### Search among films with (001) faces for a target electron affinity

The target is an electron affinity of 3.809 eV, within 0.100 eV. The candidates are 9 films with (001) faces. Each run uses MS2 in VASP on one candidate. The crystal structures had been relaxed with r2SCAN before these calculations.

The following table gives the band gap of each candidate. The values come from earlier calculations.

```
candidate    crystal structure    film  band gap (eV)
GeSnO4(001)             I4_1/a   8.0 Å           1.63
ZrGeO4(001)             I4_1/a   5.3 Å           4.04
HfO2(001)                 Pbca  15.1 Å           3.55
TaVO5(001)              P2_1/m  12.4 Å           0.75
Ta2O5(001)                C2/c   8.0 Å           3.19
BiPO4(001)                Cmcm  10.8 Å           4.10
ZnWO4(001)                P2/c  12.3 Å           2.87
CaI2(001)                 Pnnm  13.7 Å           4.21
RbCl(001)            rock salt  10.0 Å           5.33
```

Within films with (001) faces, the electron affinity is mostly smaller where the band gap is larger. This rule from earlier results directs the search.

Candidate 1 is CaI2(001), with an electron affinity of 2.137 eV.

The target is higher than this. A smaller band gap is needed. ZnWO4(001), with 2.87 eV, yields 4.984 eV.

A linear estimate gives about 3.42 eV for the band gap. Among the remaining crystals, HfO2(001) at 3.55 eV is nearest. It gives 3.774 eV.

The tolerance is met. The search ends after three runs.